Finding the strain along [0001] under uniaxial stress that gives Li4Fe3CoO8 (R-3m) a chosen volume per atom

The question is at which strain along [0001] under uniaxial stress the volume per atom of Li4Fe3CoO8 (R-3m) reaches 9.179 Å³, within 0.007 Å³. We answer it with PET-OMat-S calculations in UPET 0.3.1. Each run must use one of the settings -1, -0.5, 0, +0.5 and +1 %. Other settings are not available.

The starting point is −0.5 %, with a result of 9.071 Å³. Known from physics: stretching a crystal usually gives it more volume. With the current value too low, the search moves to +0.5 % and obtains 9.140 Å³.

The last two runs, joined by a straight line, point to roughly +1.07 %. At +1 %, the nearest setting available, the result is 9.177 Å³. With 9.177 Å³ at +1 %, the target of 9.179 Å³ is reached. In total, three runs were needed.